This page tracks a search: what biaxial strain in the (0001) plane brings the volume per atom of Y3Sc2Al2N7 (R3m) to 11.702 Å³, to within 0.010 Å³? The calculations use PET-OMat-S in UPET 0.3.1. We pick the answer from -1.5, -1, -0.5 and 0 %, because those are the only settings we can run.

The first run, at 0 %, gives 11.986 Å³. The current value is too high. Physics tells us that stretching a crystal usually gives it more volume. On that basis we pick -0.5 % next and get 11.890 Å³. Fitting a straight line to the last two runs puts the target near -1.48 %. We take -1.5 %, the closest setting, which yields 11.699 Å³. This meets the target of 11.702 Å³ within the tolerance, which ends the search after three runs.